Aim: find the share of Al replaced by Zn at which YAl2N3 (Cmc2_1) has a lattice parameter b of 5.7611 Å, within 0.0030 Å. Calculations with PBEsol in VASP 6.6.1. Settings that can be run are limited to 0, 8.33, 12.5 and 25 %.

Starting at 12.5 %, the result is 5.7720 Å. The value is above the target, and the direction is not yet known. Second run at 8.33 % gives 5.7612 Å. That meets the target 5.7611 Å within tolerance. Search stopped after two runs.